# Control of the volume per atom of Ti2TaVSi4 (Pmmm) through the biaxial strain in the (001) plane

This section determines the biaxial strain in the (001) plane at which Ti2TaVSi4 (Pmmm) has a volume per atom of 14.41 Å³, to within 0.02 Å³, using PBE calculations in Quantum ESPRESSO 7.5. Only a fixed set of settings could be run, namely -3.6, -2.4, -1.2 and 0 %.

At 0 %, the first calculation yielded 14.58 Å³. It is known that stretching a crystal usually gives it more volume. Because the current value was too high, this pointed to −2.4 % as the next setting, and the run there gave 14.24 Å³. A linear estimate from the last two results puts the target near −1.2 %. I used the closest available setting, −1.2 %, which gave 14.41 Å³. This falls within the tolerance, and the search was complete.